# Finding the share of As replaced by Sb that sets the formation energy of MgGeAs2 (I-42d)

Worked exercise: using PBEsol in VASP, determine the share of As replaced by Sb for which the formation energy of MgGeAs2 (I-42d) equals -0.03 eV/atom to within 0.01 eV/atom. Runs are available at 0, 25, 50, 75 and 100 % only, so the answer must be sought among these settings.

A first calculation at 50 % yields -0.11 eV/atom. Since the result is too low and its trend is not yet known, a second calculation is carried out at 25 %, giving -0.17 eV/atom.

A straight line through the last two runs reaches the target at about 83 %. The nearest available setting is 75 %, which gives -0.07 eV/atom. The straight line through the last pair of points crosses the target at about 95 %, so the next run is at 100 %, the nearest setting. It yields -0.03 eV/atom. So 100 % is the answer, since it gives -0.03 eV/atom. This took four runs.